A search for a wanted formation energy among crystals that contain vanadium

The question is which of 12 crystals that contain vanadium has a formation energy of -2.36 eV/atom, within 0.09 eV/atom. The formation energy is calculated for one candidate at a time, with PBE in the unnamed code. The following table lists the volume per atom of the candidates. Each value is taken from earlier calculations.

| candidate | volume per atom (Å³) |
|---|---|
| VO2 (rutile) | 9.9 |
| VWSe4 (Cmmm) | 21.3 |
| TiV (Cmmm) | 15.2 |
| V2ZnCdO7 (C2) | 13.5 |
| VWO5 (I4mm) | 16.8 |
| TaVO5 (C2/m) | 13.2 |
| HfVN2 (Ama2) | 10.3 |
| Ca4VPS8 (C2/m) | 21.6 |
| Sc2V2SiGe (P4mm) | 16.9 |
| CsVAs2Te7 (C2) | 42.9 |
| VSn2SbO6 (Amm2) | 18.0 |
| Zr3VRu3Si2 (P-62m) | 16.3 |

Within crystals that contain vanadium, crystals with a larger volume per atom mostly show a higher formation energy. This comes from earlier results. It guides which candidate we try.

1. We start with Ca4VPS8. The calculation gives -1.20 eV/atom.
2. The value lies above the target. So the next candidate should have a smaller volume per atom. We take HfVN2, whose volume per atom is 10.3 Å³. The result is -1.23 eV/atom.
3. The result is too high. The search moves to a smaller volume per atom. The next candidate is VO2, at 9.9 Å³. It yields -2.34 eV/atom.

With -2.34 eV/atom, VO2 lies within the tolerance. The search ends after three runs.